Here is the search for a band gap of 3.61 eV, within 0.20 eV, among 8 crystals that contain boron. The band gap was calculated for one candidate at a time, with TPSS in Quantum ESPRESSO. Bear in mind that the structures were relaxed with a different method, rev-vdW-DF2, before these runs. Here are the candidates with their mean atomic mass, which we already know:

```
candidate,mean atomic mass (u)
VBO4 (Cmmm),21.0
FeBN2 (P-6m2),23.7
BN (P6_3/mmc),12.4
NiBN2 (P-6m2),24.4
BN (Fmm2),12.4
BN (wurtzite),12.4
BN (zinc blende),12.4
NbBO4 (Cmmm),28.0
```

I chose candidates with one trend in mind: in earlier results for crystals that contain boron, those with a higher mean atomic mass tend to have a smaller band gap.

I started with FeBN2, which came out at 0.00 eV. The value falls short, which calls for a lower mean atomic mass. BN (P6_3/mmc), with 12.4 u, gave 3.70 eV. This crystal fits the target, so no further candidates needed checking.